Which share of S replaced by Se gives ZrS2 (P2_1/c) a lattice parameter b of 6.320 Å? A result within 0.010 Å counts as a hit. Runs are made with PET-MAD-S 1.6 in UPET 0.3.1. Settings in between cannot be run. The allowed settings are 0, 37.5, 62.5, 75 and 100 %.

We begin with 100 %. This gives 6.600 Å. The first run was made at an extreme setting. Its result was too high. That leaves only the settings on one side. The next choice is 62.5 %, which gives 6.496 Å. The result moved toward the target and stopped short. The next setting is 37.5 %, further on. It yields 6.426 Å. The last change helped, but not enough. We go on to 0 %, which gives 6.322 Å. The value lies within the tolerance. We stop after four runs.